The question here is which share of Ag replaced by Na sets the volume per atom of AgCl (rock salt) to 21.324 Å³, within 0.050 Å³, and we answer it with PBE+D3(BJ) calculations in CP2K. Calculations are possible at 0, 25, 50 and 100 % and at no intermediate or further settings.

The first run, at 50 %, gives 21.540 Å³.

The result exceeds the target, but one run alone does not indicate the direction. A second run at 100 % gives 22.063 Å³.

A linear estimate from the last two runs places the target near 29 %. We run at 25 %, the closest setting available, and obtain 21.308 Å³.

The result meets the target within the tolerance, and the search stops after three runs.